The aim is to find, among 10 crystals that contain oxygen, a crystal whose density comes to 5.750 g/cm³ within 0.200 g/cm³. The density of one candidate at a time is calculated with PBEsol in the unnamed code. The following table lists the candidates together with their mean atomic masses, which were available beforehand.

```
candidate           mean atomic mass (u)
GaIn2Cu3O6 (C2/m)                  48.83
Ba2CrNiO6 (P4/mmm)                 48.13
Sc4Ga2Ge3O15 (Cc)                  32.38
TaFePb2O6 (I4/m)                   74.72
TaVAl2O8 (Cm)                      34.49
BeO (zinc blende)                  12.51
TiO2 (Fd-3m)                       26.62
Ce3TiO8 (C2/m)                     49.68
Mg3ZnO4 (P-43m)                    25.29
CdCu3SiSnO8 (R3m)                  41.27
```

The choice of candidates followed a trend seen in earlier results for crystals that contain oxygen, where a higher mean atomic mass mostly comes with a higher density.

A first calculation, for TaFePb2O6, returns 9.825 g/cm³. Since the value lies above the target, the search moves to a lower mean atomic mass and takes CdCu3SiSnO8 (41.27 u), which yields 6.120 g/cm³. Drawing a straight line through the two most recent results places the target near a mean atomic mass of 37.93 u. The nearest remaining candidate is TaVAl2O8 (34.49 u), which yields 5.093 g/cm³. The search ended after three runs without a match. Taken together, the results so far and the rule that guided the search point to a crystal with a mean atomic mass between 34.49 u and 41.27 u, but none of the untried candidates falls in that range. The closest result was that of CdCu3SiSnO8, at 6.120 g/cm³.